To identify which of 9 crystals of three elements has a minimum optical phonon frequency of 180 cm⁻¹ within 6 cm⁻¹, we compute the minimum optical phonon frequency of individual candidates sequentially with MACE-MPA-0 in MACE 0.3.16. Earlier calculations provide the bulk modulus for every candidate, as summarised in the following table.

| candidate | structure | bulk modulus (GPa) |
|---|---|---|
| Mn2CoNi2 | I4mm | 186.8 |
| TiCrC | P3m1 | 193.3 |
| FeCoB2 | Amm2 | 245.1 |
| Co2PdSi6 | Immm | 164.2 |
| CoAgSn2 | Pmn2_1 | 65.8 |
| In2SbP | R3m | 47.9 |
| SrMnSn2 | I4/mmm | 33.8 |
| Hf2SiN4 | Cc | 149.1 |
| CdCo2Hg | Heusler | 110.1 |

Among crystals of three elements, previous calculations indicate that a higher bulk modulus generally accompanies a higher minimum optical phonon frequency, and the selection is made accordingly. For the first candidate, Hf2SiN4, the calculation yields 71 cm⁻¹. The value lies below the target. The next candidate, FeCoB2, has a higher bulk modulus of 245.1 GPa and gives 221 cm⁻¹. With the result too high, TiCrC is selected for its lower bulk modulus (193.3 GPa). Its calculated value is 183 cm⁻¹. Accordingly, this is the crystal in question, and the search ends here.